At which biaxial strain in the (0001) plane does the maximum zone-centre phonon frequency without LO shift of Ti (hcp) come to 214.8 cm⁻¹, within 2.0 cm⁻¹? Calculations with PBEsol in VASP 6.6.1 answer this. Only the settings 0, +0.8, +1.6 and +2.4 % can be used for the calculations.

The first run, at 0 %, gives 193.3 cm⁻¹. The starting setting sat at the edge of what is available, and the value it produced is too low. That leaves only settings on one side. Running +0.8 % next gives 200.6 cm⁻¹. A linear estimate from the last two runs puts the target at about +2.36 %. We run the nearest available setting, +2.4 %, and get 217.8 cm⁻¹. The target lies between the results at +0.8 % and +2.4 %, so the next run is at +1.6 %, between them. It gives 209.3 cm⁻¹. The target of 214.8 cm⁻¹ falls between the results of neighbouring settings +1.6 % and +2.4 %. Neither of these is within the tolerance, and there is no setting in between, so the search stops here. The closer of the two is +2.4 %, with 217.8 cm⁻¹. On a straight line between the two results, 214.8 cm⁻¹ would be reached at about +2.12 %.